**Finding a crystal with a chosen minimum direct gap among crystals that contain bismuth**

Using Quantum ESPRESSO 7.5 with PBE+D3(BJ), we calculate the minimum direct gap of one candidate at a time until one of the 11 crystals that contain bismuth comes within 0.1 eV of 2.8 eV. Before these calculations, the structures had been relaxed with PBE, which is not the method used for the values here. For every candidate we already know the mean atomic mass, as the following table shows.

```
candidate   structure  mean atomic mass (u)
Bi4PClO4         C2/m                  96.6
GaBiO3           R-3c                  65.3
Bi4PBrO4         C2/m                 101.1
Bi4PIO4          C2/m                 105.8
LaAl2BiO6         R32                  49.8
Rb2Mg2BiSb       P4mm                  91.7
Ba3BiN       P6_3/mmc                 127.0
RbTlBi2O4          C2                  96.5
Bi2SeO2        I4/mmm                 105.8
AlBi3O6            R3                  75.0
LiBiO3           R-3c                  52.8
```

For crystals that contain bismuth, earlier results give a useful rule: the mean atomic mass and the minimum direct gap mostly move in opposite directions, so a higher mean atomic mass points to a smaller minimum direct gap. We let this guide the search.

We begin with Bi4PClO4, which gives 0.5 eV. That is too low, so we turn to a crystal with a lower mean atomic mass: LaAl2BiO6, with 49.8 u. It gives 2.8 eV. That is within the tolerance, so this crystal is the one we wanted.